Search over 11 crystals of space group P6_3/mmc for an elastic constant C12 of 159.74 GPa, to within 1.00 GPa. Calculations: PBE in GPAW, one crystal at a time.

Earlier calculations already give the formation energy of every candidate. Listed below.

```
candidate  formation energy (eV/atom)
Na3P                           -0.357
BaAgBi                         -0.678
Hf2SN2                         -1.710
Na3As                          -0.421
NaLiSe2                        -0.844
NaBeAs                         -0.397
Na3Sb                          -0.441
BaAl2P2                        -0.679
Li3Sb                          -0.640
BaAuBi                         -0.820
SrReH9                         -0.255
```

Past results for crystals of space group P6_3/mmc: where the formation energy is higher, the elastic constant C12 is mostly lower. Choosing candidates on that basis.

Run 1: Li3Sb, with an elastic constant C12 of 16.36 GPa.

Too low, so next a crystal with a lower formation energy: Hf2SN2 (formation energy -1.710 eV/atom), which gives 159.79 GPa.

This is the crystal sought (target 159.74 GPa). Search stopped after two runs.